# Setting the number of layers to reach a chosen minimum direct gap in SnS2 (CdI2 type)

For SnS2 (CdI2 type), we search for the number of layers that brings the minimum direct gap to 2.045 eV. A result within 0.006 eV counts as a match. The method is r2SCAN+D3(BJ), and the program is VASP. The relaxation of the structures was done beforehand, with PBE+D3(BJ). Only the following settings are possible for the runs: 1, 2, 3 and 4 layers.

We begin with a run at 1 layer. It gives 2.160 eV. The search started at one end of the range, and the result was too high. That leaves only the settings on one side. I chose 3 layers for the next run. The result was 2.046 eV. So the target of 2.045 eV is met within the tolerance. It took two runs.